A mean nearest-neighbour distance of 2.39 Å, within 0.01 Å, was sought for Na2O (antifluorite) by varying the pressure. All runs were performed with PBEsol in VASP. Calculations can be performed only at the following settings: 0, 5, 10 and 15 GPa.

The calculation at 5 GPa, the first of the series, gave 2.33 Å. The result up to this point was too low. This, together with the fact that pressure usually brings the atoms closer together, led to 0 GPa being calculated next, and 2.39 Å was obtained. The value agrees with the target of 2.39 Å within the tolerance, and the search was therefore stopped after two runs.